The aim is to find the biaxial strain in the (0001) plane at which the density of CaLiP (P-62m) reaches 2.324 g/cm³, within 0.005 g/cm³. This is determined from PBEsol calculations in VASP. No runs can be made at settings other than -1, 0, +1 and +2 %.

At 0 %, the first calculation gives 2.288 g/cm³.

The next run uses −1 % and gives 2.323 g/cm³. It was chosen because the value so far is too low and stretching a crystal usually lowers its density. The result lies close enough to the target of 2.324 g/cm³, so no further run is needed.